Using UPET with PET-OMAD-S+D3(BJ), candidates from 11 crystals of two elements are calculated one by one until the mean nearest-neighbour distance matches 2.0012 Å within 0.0400 Å.

Known in advance is the mean atomic mass of each candidate, as listed here:

```
candidate          mean atomic mass (u)
Rh2O3 (R-3c)                      50.76
In2S3 (P-3m1)                     65.16
Ge3C5 (Cm)                        34.74
HfC (zinc blende)                 95.25
CdS (zinc blende)                 72.23
ZnO (zinc blende)                 40.69
SiO2 (P3_121)                     20.03
GeO2 (P6_222)                     34.88
Sb2Te3 (R-3m)                    125.26
MgC2 (C2/c)                       16.11
Au2O (Pn-3m)                     136.65
```

In earlier results for crystals of two elements, crystals with a higher mean atomic mass mostly show a larger mean nearest-neighbour distance. That is the rule used here to select candidates. First, Ge3C5 is calculated, giving 1.7635 Å. With the value below the target, Rh2O3 is chosen for its higher mean atomic mass of 50.76 u. It yields 2.0101 Å. The search among the candidates therefore ends with this crystal, whose result lies within the tolerance.